### Search among crystals of space group Cc for a target band gap

This section describes a search among 12 crystals of space group Cc for a band gap of 5.5 eV, with a tolerance of 0.1 eV. Calculations are performed with LDA in GPAW, one candidate at a time. The geometries are those obtained from an earlier relaxation with r2SCAN. The candidates are listed below together with their mean atomic mass, which is known beforehand.

```
candidate  mean atomic mass (u)
NaH3SeO5                  18.50
Mg2HfGeO6                 39.57
MgZn3O4                   35.56
SnSeS                     76.58
Ca2MgS3                   33.44
Ga2TeSeS                  75.62
SiO2                      20.03
AgHgAsS3                  79.93
Ca2MgSe3                  56.90
Mg2TiGeO6                 26.51
Cu2SiSe3                  65.35
AlAgTeS                   73.63
```

For crystals of space group Cc, it is known from earlier results that a higher mean atomic mass is mostly accompanied by a smaller band gap. This trend is used to select the next candidate.

1. A first calculation is made for AgHgAsS3, yielding 1.2 eV.
2. This result is below the target, so a crystal with a lower mean atomic mass is taken next: SiO2, whose mean atomic mass is 20.03 u. It gives 5.5 eV.

The target is thereby met within the tolerance, and this crystal is taken as the one looked for.